**A target substitution energy among point defects in crystals that contain boron**

Using VASP 6.6.1 at the PBE level, we looked for a crystal among 15 point defects in crystals that contain boron whose substitution energy is 1.231 eV, within 0.200 eV, one calculation at a time.

For each candidate, the distance to the site's neighbours from earlier calculations is as follows:

| candidate | crystal structure | defect | mean distance to neighbours (Å) |
|---|---|---|---|
| GaB2P3 | I-4m2 | Ge-doped, cell of 30 atoms | 2.092 |
| Nb3B2 | P4/mbm | Hf-doped, cell of 30 atoms | 2.502 |
| B3AsN2 | Cm | Be-doped, cell of 36 atoms | 1.619 |
| B6P | R-3m | Si-doped, cell of 28 atoms | 2.012 |
| HfTiBN | R3m | Na-doped, cell of 28 atoms | 2.374 |
| Sc2Nb2BC | Cm | P-doped, cell of 24 atoms | 2.464 |
| ScBSe3 | I-4m2 | Si-doped, −1.5% biaxial strain in the (001) plane, cell of 25 atoms | 2.366 |
| KBe2BO3F2 | R32 | Si-doped, cell of 36 atoms | 1.642 |
| In2BAs2P | I-4m2 | Ge-doped, cell of 30 atoms | 2.685 |
| CeB6 | Pm-3m | La-doped, cell of 28 atoms | 3.034 |
| YB6 | Pm-3m | Sr-doped, cell of 56 atoms | 3.028 |
| Al3B2P5 | Imm2 | S-doped, cell of 30 atoms | 2.373 |
| Ti6Sn2B | P-62m | Al-doped, cell of 27 atoms | 2.811 |
| BP | wurtzite | Te-doped, cell of 36 atoms | 2.204 |
| ZrHf2BC2 | P3m1 | Ta-doped, cell of 24 atoms | 2.317 |

For point defects in crystals that contain boron, earlier results show that a larger distance to the site's neighbours mostly goes with a lower substitution energy. The choice of candidate follows this.

First up is P-doped Sc2Nb2BC: its substitution energy comes out at -0.644 eV. Too low. A smaller distance to the site's neighbours should help, so Ge-doped GaB2P3 (2.092 Å) comes next, giving 1.172 eV. This crystal matches the target of 1.231 eV, and the search stops.